The question here is at which biaxial strain in the (111) plane the maximum zone-centre phonon frequency without LO shift of Cu2O (Pn-3m) reaches 601.9 cm⁻¹, within 0.8 cm⁻¹. We answer it with PBE calculations in VASP. The list of possible settings is short: -1.2, 0, +1.2 and +2.4 %. Nothing outside that list can be run.

A first run at 0 % gives 609.2 cm⁻¹.

That is too high, and from one run we can't tell which way to go. So we try +2.4 % as well, which gives 601.9 cm⁻¹.

That is within the tolerance of the target, so the search ends here.